This search looks through 9 crystals of three elements for a minimum direct gap of 2.845 eV, within 0.100 eV. I ran PBE calculations in FLEUR for one candidate after another. Known mean atomic mass of the candidates:

```
candidate  structure  mean atomic mass (u)
AlBiO3          R-3c                 56.79
NaYO2           R-3m                 35.97
Y2MgTe4        P-6m2                101.79
GaIn2P3         Imm2                 65.38
ScAgO2          R-3m                 46.21
TaNbN2            C2                 75.47
Pb2SeS          C2/m                131.36
NaNbO3           R-3                 32.78
Sc3InO6           R3                 34.57
```

Earlier results for crystals of three elements link the two properties: a higher mean atomic mass mostly means a smaller minimum direct gap. I pick the candidate accordingly.

I started with Y2MgTe4 and obtained 1.121 eV.

Since the value falls short of the target, I took GaIn2P3, whose mean atomic mass is lower at 65.38 u. The result was 0.664 eV.

For GaIn2P3 the value moved the wrong way, so the mean atomic mass is only a rough guide. The search continued. To bring the value up, I picked NaNbO3, with a lower mean atomic mass (32.78 u), and got 4.093 eV.

From a straight line through the last two results, the target lies at a mean atomic mass of about 44.64 u. The run for ScAgO2, the nearest remaining candidate at 46.21 u, gave 2.872 eV.

That matches the target of 2.845 eV within the tolerance, so this is the crystal I was after.